One candidate at a time, PBE calculations in GPAW give the longitudinal speed of sound of 12 elemental crystals, with the aim of reaching 1.656 km/s within 0.200 km/s. The table below collects the mean nearest-neighbour distance of the candidates, as found in earlier calculations.

```
candidate      mean nearest-neighbour distance (Å)
Te (P3_221)                                 2.8840
Tl (hcp)                                    3.4520
Si (Ia-3)                                   2.3427
Ge (R-3)                                    2.5131
Ir (fcc)                                    2.7335
Ca (P6_3/mmc)                               3.9054
Pb (diamond)                                3.0461
C (diamond)                                 1.5450
Se (P3_121)                                 2.4066
Ag (hcp)                                    2.9314
Rh (fcc)                                    2.7153
Nb (bcc)                                    2.8628
```

Since earlier results for elemental crystals show that those with a larger mean nearest-neighbour distance mostly have a lower longitudinal speed of sound, the mean nearest-neighbour distance of each candidate offered a guide to where its longitudinal speed of sound would lie. Pb is calculated first. Its longitudinal speed of sound is 2.184 km/s. The result lies above the target. The next candidate therefore has a larger mean nearest-neighbour distance: Tl, at 3.4520 Å, which gives 1.769 km/s. This matches the target of 1.656 km/s, so the search stops with this crystal.